Here the aim was a density of 11.886 g/cm³, within 0.300 g/cm³, among 16 crystals of two elements. Each candidate was calculated in turn at the RPBE level in SIESTA. The table below lists the known mean atomic mass of each candidate.

```
candidate	structure	mean atomic mass (u)
Ga2Pt	antifluorite	111.51
HfP	P6_3/mmc	104.73
MgSe	zinc blende	51.64
Si2Ge	P3m1	42.93
LiAu	NiAs type	101.95
Al2Ni	I4/mmm	37.55
TiAl2	Cmmm	33.94
AlSb	wurtzite	74.37
Ti2O	CdI2 type	37.24
Al2Pt	antifluorite	83.01
PtSi	Pnma	111.58
Co3Ru	Cmmm	69.47
Nb7Ni6	R-3m	77.12
SiSn	Cm	73.40
RhRu	R-3m	101.99
Sn5C	P3m1	100.93
```

The choice of the next candidate was based on earlier results for crystals of two elements, in which a higher mean atomic mass mostly accompanies a higher density.

The first candidate, Al2Ni, gives a density of 4.587 g/cm³. Being too low, the value calls for a higher mean atomic mass. For RhRu, with 101.99 u, the result is 11.947 g/cm³. Since its value matches the target of 11.886 g/cm³ within the tolerance, this crystal is the one that was looked for.